Which biaxial strain in the (001) plane brings the density of AlGaInP3 (Imm2) to 3.718 g/cm³ within 0.006 g/cm³? MACE-MPA-0 runs in MACE decide it. Choice of setting is restricted to -2, -1, 0, +1 and +2 %.

Beginning at -1 %: 3.752 g/cm³. Value too high. Because stretching a crystal usually lowers its density, the search moves to +1 %. Result: 3.689 g/cm³.

By a linear estimate the target lies at about +0.1 %. Next run at 0 %, the nearest setting: 3.719 g/cm³. That meets the target of 3.718 g/cm³ within tolerance after three runs. Search complete.